This section looks for the pressure at which the lattice parameter a of AlSb (zinc blende) is 6.117 Å, within 0.003 Å. All runs use PBEsol in GPAW 26.7.0. Calculations can be carried out only at the following settings: 0, 0.5, 1 and 2 GPa.

Starting at 2 GPa, the result is 6.083 Å. Physically, pressure usually shortens the lattice parameters. The value so far being too low, the next run uses 0.5 GPa and produces 6.134 Å. Using a straight line through the last two runs, the estimate is about 1.00 GPa. The nearest setting, 1 GPa, yields 6.116 Å. The search is complete, since this value is within the tolerance.

Listed in the following table are all runs, in the order they were made.

```
pressure (GPa)  a (Å)
2               6.083
0.5             6.134
1               6.116
```